Target Fermi velocity: a search through crystals that contain silicon

Target: a Fermi velocity of 4.633 ×10⁵ m/s, within 0.300 ×10⁵ m/s. Candidates: 12 crystals that contain silicon. Each is calculated in turn with SCAN in GPAW. The mean nearest-neighbour distance of each candidate is known from earlier calculations. The values are listed below.

```json
[
  {"candidate": "SiGe", "structure": "NiAs type", "mean nearest-neighbour distance (Å)": 2.610},
  {"candidate": "GaSi", "structure": "I-4m2", "mean nearest-neighbour distance (Å)": 2.585},
  {"candidate": "SiPb2", "structure": "fluorite", "mean nearest-neighbour distance (Å)": 3.037},
  {"candidate": "CoNiSiGe", "structure": "Pmm2", "mean nearest-neighbour distance (Å)": 2.343},
  {"candidate": "SiGe", "structure": "I-4m2", "mean nearest-neighbour distance (Å)": 2.572},
  {"candidate": "NiSi2", "structure": "fluorite", "mean nearest-neighbour distance (Å)": 2.330},
  {"candidate": "CoSi2", "structure": "fluorite", "mean nearest-neighbour distance (Å)": 2.300},
  {"candidate": "SiC", "structure": "WC type", "mean nearest-neighbour distance (Å)": 2.082},
  {"candidate": "RuSi2", "structure": "fluorite", "mean nearest-neighbour distance (Å)": 2.436},
  {"candidate": "Si3C", "structure": "P3m1", "mean nearest-neighbour distance (Å)": 2.027},
  {"candidate": "SiPb", "structure": "I-4m2", "mean nearest-neighbour distance (Å)": 2.863},
  {"candidate": "TaSi", "structure": "I-4m2", "mean nearest-neighbour distance (Å)": 2.518}
]
```

Earlier results for crystals that contain silicon show a trend. Those with a larger mean nearest-neighbour distance mostly have a higher Fermi velocity. This guides the choice of candidates.

The search starts with NiSi2. The calculated Fermi velocity is 6.647 ×10⁵ m/s. The value lies above the target. So the next candidate should have a smaller mean nearest-neighbour distance. SiC is chosen, at 2.082 Å. Its result is 11.481 ×10⁵ m/s. The rule of thumb fails for SiC. Its result lies further from the target. Other factors besides the mean nearest-neighbour distance matter. Since the value is too high, Si3C follows. Its mean nearest-neighbour distance of 2.027 Å is smaller. The calculation gives 4.769 ×10⁵ m/s. This crystal is the one sought. The search ends after three runs.